Finding the strain along [100] under uniaxial stress that gives Ba2TaFeO6 (P4/mmm) the wanted uniaxial stress

I am looking for the strain along [100] under uniaxial stress at which the uniaxial stress of Ba2TaFeO6 (P4/mmm) comes to 2.634 GPa (within 0.500 GPa), using MACE-MPA-0 in MACE. I can only run calculations at the following settings: -2.4, -1.2, +1.2 and +2.4 %.

My first calculation was at −2.4 %. The result is −5.801 GPa. The value so far was too low. Since more stretching needs more tensile stress, I moved to +1.2 %, on the side this points to, and obtained 2.398 GPa. This meets the target within the tolerance, so I concluded the search after two runs.